Which value of the pressure brings InAgPCl (P-6m2) to the wanted Fermi velocity

The question was what pressure brings the Fermi velocity of InAgPCl (P-6m2) to 5.33 ×10⁵ m/s, give or take 0.02 ×10⁵ m/s. I searched for the answer with PBE in CP2K. Runs are possible only at 0, 2, 4 and 6 GPa.

I started at 2 GPa and got 5.20 ×10⁵ m/s. That is too low, and from one run I couldn't tell which way to go, so I tried 6 GPa next. It gave 5.44 ×10⁵ m/s. From a linear estimate based on the last two results, the target should lie near 4.2 GPa. I ran the closest available setting, 4 GPa, and got 5.34 ×10⁵ m/s. That falls within the tolerance, so I did not need further runs. It took three runs in all.